Target: a volume per atom of 29.77 Å³ for GaInSb2 (P3m1), within 0.20 Å³, reached by adjusting the pressure. Each run is a PET-OMAD-S calculation in UPET. The available settings are limited to 0, 1.5, 3, 4.5 and 6 GPa.

The first run is made at 0 GPa. Result: 31.54 Å³. The value so far is too high. Since pressure lowers the volume per atom, 1.5 GPa was run next. It gave 30.53 Å³. A straight line through the last two runs reaches the target at about 2.6 GPa. The nearest available setting, 3 GPa, gives 29.70 Å³. This is within the tolerance of the target, and the search ends.